## Choice of share of Ag replaced by Pt for a target density in Ag2Au (C2/c)

Task: find the share of Ag replaced by Pt that brings the density of Ag2Au (C2/c) to 15.5 g/cm³ (tolerance 0.4 g/cm³). Method: PBEsol, program: the unnamed code. Runs can be carried out at 0, 25, 50, 75 and 100 % and at no other setting.

The search begins at 75 %, where the value is 19.0 g/cm³. Too high. To find the direction, a second run follows at 50 %, with the result 17.2 g/cm³.

A line through the last two points meets the target at about 26 %. The run at 25 %, the nearest setting, yields 15.4 g/cm³. The result lies within the tolerance, and the search stops here, after three runs.

The table below collects every run described so far, in the sequence in which they were performed.

```
share replaced (%)  density (g/cm³)
75                             19.0
50                             17.2
25                             15.4
```